# Finding the pressure that gives Mo (bcc) a target elastic constant C12

For Mo (bcc), we search for the pressure that gives an elastic constant C12 of 200.53 GPa within 1.00 GPa, using PBEsol in VASP 6.6.1. For this question, the data set offers runs at 0, 2.5, 5 and 7.5 GPa and nowhere else.

The search begins at 0 GPa, which gives 175.31 GPa.

A value that is too low at the outermost setting leaves only one direction open. The search therefore tries 2.5 GPa next and obtains 183.60 GPa.

A straight line through the two latest runs hits the target at roughly 7.6 GPa. At 7.5 GPa, the nearest available setting, the result is 199.95 GPa.

With this result inside the tolerance, the search is complete.